Screening crystals that contain germanium for a specified band gap

Calculations with HSE06 in VASP are used to find, among 10 crystals that contain germanium, one whose band gap equals 0.37 eV within 0.03 eV. One candidate is calculated at a time. Structural relaxation was carried out separately, with rev-vdW-DF2, before the properties were computed. The mean atomic mass of each candidate is already known and is listed below.

```json
[
  {"candidate": "GeSb2Te4", "structure": "R-3m", "mean atomic mass (u)": 118.08},
  {"candidate": "ScGe2BiSb2Te8", "structure": "R3m", "mean atomic mass (u)": 118.82},
  {"candidate": "Ge2BiSbO5", "structure": "P3m1", "mean atomic mass (u)": 61.78},
  {"candidate": "CdGe2SnO4", "structure": "I4mm", "mean atomic mass (u)": 55.05},
  {"candidate": "Ge2As2Te5", "structure": "P-3m1", "mean atomic mass (u)": 103.68},
  {"candidate": "GeSb2Te3Se", "structure": "Pm", "mean atomic mass (u)": 111.13},
  {"candidate": "GeSb2Te4", "structure": "Cm", "mean atomic mass (u)": 118.08},
  {"candidate": "GeH4", "structure": "C2/c", "mean atomic mass (u)": 15.33},
  {"candidate": "GeSnO2", "structure": "P4/nmm", "mean atomic mass (u)": 55.83},
  {"candidate": "In2Ge2O5", "structure": "P-3m1", "mean atomic mass (u)": 50.54}
]
```

The choice of candidate is guided by earlier results for crystals that contain germanium: where the mean atomic mass is higher, the band gap is mostly smaller.

1. GeSb2Te4 (R-3m) is taken first. Its band gap comes out as 0.48 eV.
2. As the result exceeds the target, the next candidate should have a higher mean atomic mass. ScGe2BiSb2Te8, with 118.82 u, yields 0.37 eV.

The search therefore ends with this crystal, having required two runs in total.